# Selecting from crystals of space group R3 that contain oxygen by minimum optical phonon frequency

The task: find which of 11 crystals of space group R3 that contain oxygen reaches a minimum optical phonon frequency of 137 cm⁻¹, within 3 cm⁻¹, calculating one candidate at a time with MACE-MPA-0+D3(BJ) in MACE. For each candidate, the mean nearest-neighbour distance is known from earlier calculations:

```
candidate  mean nearest-neighbour distance (Å)
YGaIn2O6                                 2.073
ScAlIn2O6                                1.992
ScAl2GaO6                                1.902
Cd2GeSnO6                                1.993
RbLiNb2O6                                2.011
LuAlGa2O6                                1.938
LuGaIn2O6                                2.066
ScGaIn2O6                                2.054
MgZnSi2O6                                1.818
AlFeBi2O6                                2.021
SnPbBi2O6                                2.200
```

For crystals of space group R3 that contain oxygen, earlier results link a larger mean nearest-neighbour distance to lower values of minimum optical phonon frequency in most cases, which guides the choice of candidate.

The search starts with ScGaIn2O6: 132 cm⁻¹. Too low. Moving to a smaller mean nearest-neighbour distance, the next candidate is AlFeBi2O6 (2.021 Å), which yields 84 cm⁻¹. The step to AlFeBi2O6 went away from the target despite the rule of thumb. Since the mean nearest-neighbour distance is not all that counts, the search goes on. Since the value is too low, we move to a crystal with a smaller mean nearest-neighbour distance, namely ScAl2GaO6 at 1.902 Å. Its result is 191 cm⁻¹. A straight line through the last two results puts the target at a mean nearest-neighbour distance of about 1.962 Å. Of the crystals left, LuAlGa2O6 comes nearest (1.938 Å), and it gives 141 cm⁻¹. This is above the target. A candidate with a larger mean nearest-neighbour distance should help, and ScAlIn2O6 has one, at 1.992 Å. Its result is 137 cm⁻¹. With 137 cm⁻¹, ScAlIn2O6 meets the target of 137 cm⁻¹ after five runs.